This search looks for the thickness of a film with (010) faces at which the ionisation energy of SbPO4 (P2_1/m) hits 6.803 eV to within 0.005 eV, using PBE+D3 as implemented in SIESTA 5.4.2. Before these calculations, all structures had been relaxed with PBEsol. Calculations can be done at 7.3, 10.9, 14.6 and 18.2 Å, and at no other setting.

A first calculation at 18.2 Å yields 6.753 eV. The first run sat at one end of the available range and came out too low, so only settings on one side remain. The next run uses 10.9 Å and gives 6.805 eV. That is within the tolerance, so the search ends here.